A target surface energy among films that contain carbon

We look for a crystal among 12 films that contain carbon whose surface energy is 2.198 J/m², to within 0.100 J/m². Each candidate is calculated in turn, using r2SCAN in VASP. Earlier calculations give the mean nearest-neighbour distance for every candidate. The following table lists them.

| candidate | crystal structure | film | mean nearest-neighbour distance (Å) |
|---|---|---|---|
| Ge3C2(110) | Imm2 | 4.9 Å | 1.994 |
| V2SiC(11-20) | R-3m | 5.7 Å | 2.092 |
| Hf4NbC3N2(010) | Imm2 | 6.8 Å | 2.201 |
| KSeCN(010) | Pbcm | 16.7 Å | 1.766 |
| TiTaCN(11-20) | R3m | 7.7 Å | 2.075 |
| TiMoC(100) | I-4m2 | 8.5 Å | 2.041 |
| ZrSiC2(10-10) | P6_3mc | 11.4 Å | 1.935 |
| WMo2C3(010) | Cm | 7.2 Å | 2.115 |
| Nb3CN2(010) | Amm2 | 13.7 Å | 2.062 |
| TiMoC2(11-20) | R-3m | 7.6 Å | 2.086 |
| Na2PtC2(11-20) | P-3m1 | 9.1 Å | 1.900 |
| ZrTi2CN2(110) | I4mm | 6.5 Å | 2.101 |

Among films that contain carbon, a larger mean nearest-neighbour distance mostly goes with a higher surface energy. The search uses this rule to choose the next candidate.

Candidate one is TiTaCN(11-20). Its calculated surface energy is 3.182 J/m². This is too high. A crystal with a smaller mean nearest-neighbour distance is next: ZrSiC2(10-10), with 1.935 Å. It gives 1.165 J/m². From a linear estimate through the last two points, the target lies at a mean nearest-neighbour distance of about 2.007 Å. Ge3C2(110), at 1.994 Å, comes closest and returns 1.762 J/m². The target is estimated at a mean nearest-neighbour distance of about 2.037 Å by a straight line through the last two points, and TiMoC(100), with 2.041 Å, is the closest remaining choice. It gives 2.245 J/m². This crystal fulfils the target of 2.198 J/m². The search is complete.